To find a crystal among 9 crystals that contain sodium whose band gap equals 1.210 eV within 0.100 eV, we calculated the band gap candidate by candidate using MS2 in GPAW 26.7.0. Prior to these calculations, the crystal structures were relaxed with PBEsol. The mean atomic mass of each candidate is already known and is listed in the following table.

<table>
<tr><th>candidate</th><th>structure</th><th>mean atomic mass (u)</th></tr>
<tr><td>NaLi2H3</td><td>P-3m1</td><td>6.6</td></tr>
<tr><td>RbNaH2O2</td><td>Pm</td><td>23.7</td></tr>
<tr><td>NaRhO2</td><td>R-3m</td><td>39.5</td></tr>
<tr><td>NaClF2</td><td>R-3m</td><td>24.1</td></tr>
<tr><td>Cs3NaI4</td><td>Pm-3m</td><td>116.2</td></tr>
<tr><td>NaIF2</td><td>R-3m</td><td>47.0</td></tr>
<tr><td>NaH</td><td>rock salt</td><td>12.0</td></tr>
<tr><td>NaBiTeSe</td><td>P3m1</td><td>109.6</td></tr>
<tr><td>NaYS2</td><td>R-3m</td><td>44.0</td></tr>
</table>

The choice of candidates was guided by earlier results for crystals that contain sodium, in which a higher mean atomic mass mostly goes together with a smaller band gap.

The first candidate, NaLi2H3, gives a band gap of 4.363 eV. The value exceeds the target, and we therefore selected NaBiTeSe, whose mean atomic mass of 109.6 u is higher. Its calculation gives 0.762 eV. The value falls short of the target, and we therefore selected NaIF2, whose mean atomic mass of 47.0 u is lower. Its calculation gives 3.014 eV. The search does not yield a crystal with the desired properties. On the basis of the results already in hand and the rule that directed the choice of candidates, such a crystal would have a mean atomic mass from 47.0 u to 109.6 u, but none of the untried candidates lies in this range. The nearest approach to it came from NaBiTeSe, with 0.762 eV.